We have 10 crystals that contain tellurium and want the one with a formation energy of -0.61 eV/atom, allowing 0.03 eV/atom. The formation energy is calculated with rev-vdW-DF2 in VASP for one candidate at a time. The table below lists the mean atomic mass of each candidate, which is already known.

\begin{tabular}{lrr}
\hline
candidate & structure & mean atomic mass (u) \\
\hline
V2WMoTe8 & Pmm2 & 116.87 \\
TiMoTeSe3 & P2\_1/m & 84.72 \\
KNaGa2Te4 & I422 & 88.99 \\
Cd2Sn2Te3Se & Pmm2 & 115.50 \\
Sc3Ge2BiTe8 & Pm & 107.85 \\
Sb2Te2Se & R3m & 115.54 \\
CdPTe3 & R-3 & 105.24 \\
Sc2TeSe & P3m1 & 74.12 \\
Ge4SnTe4Se & R3m & 99.86 \\
Sc4CdTe7 & P-3m1 & 98.79 \\
\hline
\end{tabular}

Among crystals that contain tellurium, earlier results show the formation energy mostly rising with the mean atomic mass: a higher mean atomic mass usually means a higher formation energy. This guides the search. The first candidate is CdPTe3, and its formation energy comes out as -0.05 eV/atom. Since we are above the target, we move to a lower mean atomic mass and try TiMoTeSe3, with a mean atomic mass of 84.72 u. This gives -0.80 eV/atom. Fitting a straight line through the last two results, the target lies near a mean atomic mass of 89.92 u. So we try KNaGa2Te4, with a mean atomic mass of 88.99 u, and obtain -0.63 eV/atom. We are within the tolerance now, so the search stops here with this crystal after three runs.